## Selection of a crystal by surface energy from films that contain indium

The target was a surface energy of 0.41 J/m², within 0.03 J/m², among 10 films that contain indium. Each candidate was calculated separately with SevenNet-l3i5 in SevenNet. The following table gives the mean nearest-neighbour distance of the candidates, as found in earlier calculations.

| candidate | crystal structure | film | mean nearest-neighbour distance (Å) |
|---|---|---|---|
| In2Ni(101) | I4/mcm | 10.5 Å | 2.64 |
| MgAlInO4(11-20) | R3m | 8.2 Å | 1.93 |
| In2Pt(111) | antifluorite | 7.5 Å | 2.78 |
| In2O3(0001) | R-3c | 9.7 Å | 2.10 |
| GaIn2SbAs2(11-20) | P3m1 | 8.8 Å | 2.60 |
| ScGa2InO6(10-10) | P-3m1 | 5.7 Å | 1.96 |
| ZnAlInO4(11-20) | R3m | 4.9 Å | 1.91 |
| MgGaIn2(110) | I-4m2 | 4.4 Å | 3.08 |
| Al2GaInN4(11-20) | P3m1 | 8.1 Å | 1.90 |
| GaInSbP(11-20) | P3m1 | 8.5 Å | 2.52 |

Among films that contain indium, a larger mean nearest-neighbour distance had mostly gone with a lower surface energy in earlier results, and the candidates were chosen accordingly. The search started with Al2GaInN4(11-20), for which the result was 1.45 J/m². The result exceeded the target, and MgGaIn2(110), whose mean nearest-neighbour distance was 3.08 Å, was chosen for its larger mean nearest-neighbour distance. It gave 0.39 J/m². With this result, the crystal that had been sought was found after two runs.